Goal: find the thickness of a film with (001) faces at which ZrO2 (I4_1/amd) has an electron affinity of 2.78 eV, give or take 0.02 eV. Method: PBEsol in Quantum ESPRESSO 7.5. The crystal structures were relaxed with PBE beforehand. Calculations were possible at 5.4, 8.1, 10.8 and 13.5 Å, and at no other settings.

Starting at 13.5 Å gives 2.92 eV. First run: an extreme setting, and the value is too high. There is nothing further out in that direction, so the search moves the other way. 10.8 Å gives 2.88 eV. That moved toward the target but fell short. The next run, at 8.1 Å, gives 2.79 eV. Close enough to the target of 2.78 eV. Done after three runs.